# Finding the share of Co replaced by Rh at which AlCo (CsCl type) has a given Poisson's ratio

Find the share of Co replaced by Rh for which the Poisson's ratio of AlCo (CsCl type) equals 0.2485, within 0.0050. The calculations use PBEsol and run in Quantum ESPRESSO. Only the following settings can be computed: 0, 33.3, 66.7 and 100 %.

First, a run at 100 %. This gives 0.2799. Step 2. The value from the first run is too high. That run used an end setting, so all remaining settings lie on one side of it. We take 66.7 % next. The result is 0.2741. Right direction, not far enough. Next is 33.3 %, which gives 0.2580. Draw a straight line through the last two results. It meets the target near 14 %. We run at 0 %, the closest setting. The result is 0.2330. The settings 0 % and 33.3 % are neighbours. The target 0.2485 lies between their results, but neither result is within the tolerance. The closest is 33.3 %, with 0.2580. A straight line between the two results reaches the target at about 21 %.

The next table sums up every run described above. The order is the order of the runs.

```
share replaced (%)  Poisson's ratio
100                          0.2799
66.7                         0.2741
33.3                         0.2580
0                            0.2330
```